We ask at which pressure the lattice parameter a of ZrCl4 (P2/c) reaches 5.952 Å, within 0.030 Å, and answer with r2SCAN+D3(BJ) calculations in VASP. Runs are available at 0, 2, 4 and 8 GPa and at no other setting.

The first run, at 0 GPa, gives 6.311 Å.

It is known that pressure usually shortens the lattice parameters. As the present result is too high, the search continues with 4 GPa and finds 5.955 Å.

The value is close enough to the target, so the search concludes after two runs.